### Finding the strain along [110] under uniaxial stress that gives SrWO4 (I4_1/a) the wanted volume per atom

We look for the strain along [110] under uniaxial stress that gives SrWO4 (I4_1/a) a volume per atom of 14.75 Å³, within 0.02 Å³, using optB88-vdW calculations in SIESTA. For this exercise, the available settings are limited to -3, -1.5, 0, +1.5 and +3 %.

The search begins at 0 %, which gives 14.93 Å³.

So far the result is too high, and it is known that stretching a crystal usually gives it more volume. The search therefore continues with -1.5 % and obtains 14.84 Å³.

The last two runs, joined by a straight line, point to about -3.0 %. At -3 %, the nearest setting available, the result is 14.75 Å³.

This meets the target: at -3 % the value is 14.75 Å³, close enough to 14.75 Å³, after three runs in total.